Among 13 crystals of space group C2/m, we look for one with a formation energy of −2.1342 eV/atom, within 0.0800 eV/atom. Each candidate is calculated in turn, using r2SCAN in GPAW 26.7.0. The mean nearest-neighbour distance of each candidate is known from earlier calculations and is listed below.

| candidate | mean nearest-neighbour distance (Å) |
|---|---|
| TiTaSi4 | 2.496 |
| W2MoSi4Ge2 | 2.598 |
| Hf2TaNb2C5 | 2.252 |
| ZrPtSn2Se8 | 2.601 |
| Cr2Mo2C3 | 1.990 |
| HfTiPt2S8 | 2.426 |
| W3Si4Ge2 | 2.604 |
| In2SiGeO7 | 1.768 |
| Hf6CN5 | 2.249 |
| HfSi3Se8 | 2.452 |
| LaAl2Cu3O6 | 1.909 |
| Ge3SnTe4 | 2.965 |
| BaBiO3 | 2.260 |

We choose with a rule drawn from earlier results for crystals of space group C2/m: a larger mean nearest-neighbour distance mostly means a higher formation energy.

1. We calculate W3Si4Ge2 first and obtain −0.1462 eV/atom.
2. That is too high, so next we take a crystal with a smaller mean nearest-neighbour distance: In2SiGeO7, whose mean nearest-neighbour distance is 1.768 Å. It gives −2.1367 eV/atom.

The search is therefore over: this crystal meets the requirement.